To find which of 11 crystals of space group Pm has a minimum optical phonon frequency of 36.7 cm⁻¹ within 2.0 cm⁻¹, calculations with PBE+D3(BJ) in VASP 6.6.1 were carried out candidate by candidate.

For each candidate, the mean nearest-neighbour distance is known from previous calculations and is shown in the table below.

| candidate | mean nearest-neighbour distance (Å) |
|---|---|
| GeSnSe2S2 | 2.53 |
| TaReS4 | 2.40 |
| BiSb3Te2Se4 | 2.86 |
| Ga4Te2SeS | 2.47 |
| LuNbS6 | 2.31 |
| In4TeSe2S | 2.64 |
| W2Mo2SeS7 | 2.41 |
| Zr3HfSe6S2 | 2.61 |
| Al4Se3S | 2.40 |
| W3MoTe2S6 | 2.45 |
| NbInP2Br2 | 2.53 |

Earlier results for crystals of space group Pm show that those with a larger mean nearest-neighbour distance mostly have a lower minimum optical phonon frequency. This relation was used to guide the choice of candidates.

The calculation for TaReS4, taken first, gave 131.1 cm⁻¹.

This result is too high, so a candidate with a larger mean nearest-neighbour distance was taken next: BiSb3Te2Se4, with a mean nearest-neighbour distance of 2.86 Å. It gave 37.5 cm⁻¹.

The result matches the target of 36.7 cm⁻¹, and the search among the crystals was ended.